A crystal with the wanted minimum direct gap among crystals that contain mercury

The aim is to find, among 9 crystals that contain mercury, one with a minimum direct gap of 2.824 eV, within 0.100 eV. We calculate the minimum direct gap for one candidate at a time with r2SCAN+D4 in the unnamed code.

The mean nearest-neighbour distance of every candidate is already known from earlier calculations:

| candidate | structure | mean nearest-neighbour distance (Å) |
|---|---|---|
| HgH4C3NCl2 | P-1 | 1.4824 |
| CdHgS2 | R3m | 2.5419 |
| HgH4C3NF2 | P-1 | 1.4298 |
| HgTe | P3_221 | 2.7191 |
| HgH4C3I2N | P-1 | 1.5586 |
| ZnHgSe2 | Pna2_1 | 2.4969 |
| Cd5HgTe4Se2 | P3m1 | 2.7457 |
| MgCdHg3S5 | Imm2 | 2.5160 |
| HgH4C3Br2N | P-1 | 1.5163 |

For crystals that contain mercury, earlier results point to a rule: a larger mean nearest-neighbour distance usually means a smaller minimum direct gap. That guides the choice of candidates.

The first candidate is CdHgS2, with a minimum direct gap of 0.531 eV.

Too low. We move to a smaller mean nearest-neighbour distance and try HgH4C3NF2 (1.4298 Å), which gives 2.797 eV.

This crystal is the one we were after, and the search ends.